# Tuning the strain normal to the plane of MnFeNi3Pd3 (P-4m2) by biaxial strain in the (001) plane

The biaxial strain in the (001) plane at which MnFeNi3Pd3 (P-4m2) has a strain normal to the plane of -0.634 % (tolerance 0.100 %) is determined from a series of PET-OMat-S calculations with UPET. Calculations are available only at -1, -0.5, +0.5 and +1 %.

Starting at -0.5 %, the value obtained is 0.576 %.
It is known that a crystal that is stretched in a plane usually gets thinner across it. As the value so far is too high, the search continued with +0.5 %. The result was -0.591 %.
At +0.5 %, with -0.591 %, the target of -0.634 % is met after two runs.